I wanted to find the biaxial strain in the (100) plane at which InCo2Sb (C2/m) has a mean nearest-neighbour distance of 2.511 Å (tolerance 0.002 Å), so I ran VASP with PBEsol at several settings. I can't choose the setting freely. The runs can be done at -4.5, -3, -1.5 and 0 % and at no other values.

I started at 0 % and got 2.526 Å. The last result was too high, and since stretching a crystal usually moves its atoms apart, −3 % was the sensible next setting. That run gave 2.495 Å. The last two runs, joined by a straight line, point to about −1.5 %. I went with −1.5 %, the closest I could do, which gave 2.510 Å. Close enough to the target, so I stopped here.